For WMoN (R3m), we search for the pressure that yields a lattice parameter a of 2.862 Å within 0.001 Å, running AM05 calculations in SIESTA. Only the settings 0, 1.5, 3, 4.5 and 6 GPa enter the calculations, so the answer must come from among them.

The first run, at 0 GPa, gives 2.873 Å. The current result is too high, and pressure usually shortens the lattice parameters. The next run therefore uses 1.5 GPa and yields 2.870 Å. From the last two runs, a linear estimate gives about 5.5 GPa. The nearest setting we can use is 6 GPa, which yields 2.858 Å. Drawing a straight line through the two latest results puts the target near 4.5 GPa. At 4.5 GPa, the closest setting on offer, the result is 2.862 Å. This is within the tolerance of the target value, so the search ends.